We search for the share of In replaced by Al that brings the density of In2O3 (R-3c) to 3.80 g/cm³ ± 0.20 g/cm³. All runs use MACE-MPA-0 in MACE 0.3.16. Only the settings 0, 25, 50, 75 and 100 % can be used.

The search begins at 75 %, which gives 4.99 g/cm³. The result exceeds the target. With one point the direction is unknown, so we try 25 %, which gives 6.52 g/cm³.

The step increased the distance to the target. A run at 100 %, in the other direction, gives 3.88 g/cm³. This value is within the tolerance of the target. The search took three runs in total.